Target Debye temperature: a search among crystals that contain vanadium

The task is to find a crystal with a Debye temperature of 505.47 K, within 9.00 K, among 9 crystals that contain vanadium. Calculations run one by one with PET-OMat-S in UPET 0.3.1. The table lists the mean atomic mass of all candidates, known beforehand.

\begin{tabular}{lrr}
\hline
candidate & structure & mean atomic mass (u) \\
\hline
Zr3VN4 & Cmmm & 48 \\
BiVO4 & P-4m2 & 54 \\
HfVSiC & P4/mmm & 67 \\
NbV2WSi8 & Pmmm & 50 \\
VAlFe2 & Heusler & 47 \\
Zr2HfVN4 & C2/m & 58 \\
NbVC & P3m1 & 52 \\
ZrVC2 & P4/mmm & 42 \\
ZrV2CN2 & Imm2 & 39 \\
\hline
\end{tabular}

Guide for this search: among crystals that contain vanadium, those with a higher mean atomic mass mostly have a lower Debye temperature. This comes from earlier results.

1. First: NbV2WSi8. Result: 629.16 K.
2. That is too high. Next comes a crystal with a higher mean atomic mass: Zr2HfVN4, at 58 u. It gives 568.76 K.
3. The two latest results on a straight line point to a mean atomic mass near 66 u. Of the remaining crystals, HfVSiC is closest, with 67 u. It gives 409.19 K.

Search ended without a match. From the results so far and the search rule, the wanted crystal should have a mean atomic mass between 58 u and 67 u. No untried candidate has a mean atomic mass in that range. Closest result: Zr2HfVN4, at 568.76 K.